**Candidate search for a specified Fermi velocity among crystals that contain hydrogen**

Calculations with PBE in CP2K were run on one candidate at a time to find which of 14 crystals that contain hydrogen had a Fermi velocity of 9.19 ×10⁵ m/s, within 0.30 ×10⁵ m/s. Earlier calculations had already given volume per atom for every candidate. These values are listed below.

```json
[
  {"candidate": "TiH2", "structure": "fluorite", "volume per atom (Å³)": 7.2},
  {"candidate": "MgNiH2", "structure": "P4/mmm", "volume per atom (Å³)": 8.8},
  {"candidate": "LuH2", "structure": "fluorite", "volume per atom (Å³)": 10.5},
  {"candidate": "SnH2", "structure": "fluorite", "volume per atom (Å³)": 13.6},
  {"candidate": "GaCdGeH", "structure": "P3m1", "volume per atom (Å³)": 19.0},
  {"candidate": "HfH2", "structure": "fluorite", "volume per atom (Å³)": 8.7},
  {"candidate": "MoH", "structure": "P4_2/mmc", "volume per atom (Å³)": 9.6},
  {"candidate": "TiH", "structure": "P4_2/mmc", "volume per atom (Å³)": 10.0},
  {"candidate": "LaH2", "structure": "fluorite", "volume per atom (Å³)": 15.1},
  {"candidate": "ScH2", "structure": "fluorite", "volume per atom (Å³)": 9.0},
  {"candidate": "Ta2H", "structure": "C2/m", "volume per atom (Å³)": 12.8},
  {"candidate": "TaVH", "structure": "Cm", "volume per atom (Å³)": 11.4},
  {"candidate": "TiH2", "structure": "I4/mmm", "volume per atom (Å³)": 7.1},
  {"candidate": "ZrH2", "structure": "fluorite", "volume per atom (Å³)": 9.4}
]
```

Among crystals that contain hydrogen, a larger volume per atom had mostly gone with a higher Fermi velocity in earlier results, and the choice was guided by this.

1. The search began with LuH2, whose Fermi velocity came out as 7.22 ×10⁵ m/s.
2. Being too low, the value called for a crystal with a larger volume per atom. Ta2H, at 12.8 Å³, was chosen and gave 5.41 ×10⁵ m/s.
3. The result for Ta2H moved away from the target, against the rule of thumb, so volume per atom was not all that counted. The search continued. Since the last result fell short of the target, GaCdGeH was tried next, as its volume per atom of 19.0 Å³ was larger. It gave 9.23 ×10⁵ m/s.

This crystal was within the tolerance of the target, and the search ended after three runs.